## Locating the pressure at which GaNi2Cu2Ag3 (Pmmm) attains a given volume per atom

The aim here is to find the pressure for which GaNi2Cu2Ag3 (Pmmm) has a volume per atom of 12.997 Å³, within 0.040 Å³, using PBEsol calculations in SIESTA 5.4.2. Runs are limited to 0, 3, 6, 9 and 12 GPa, and no intermediate settings are available.

The first run, at 9 GPa, gives 12.800 Å³. Physically, pressure lowers the volume per atom. As the value so far is too low, the next run was made with 3 GPa, which yields 13.249 Å³. From the last two runs, a linear estimate puts the target at roughly 6.4 GPa. The run at 6 GPa, the nearest available setting, gives 13.024 Å³. The target value is thus reached within the tolerance, and the search ends at this point.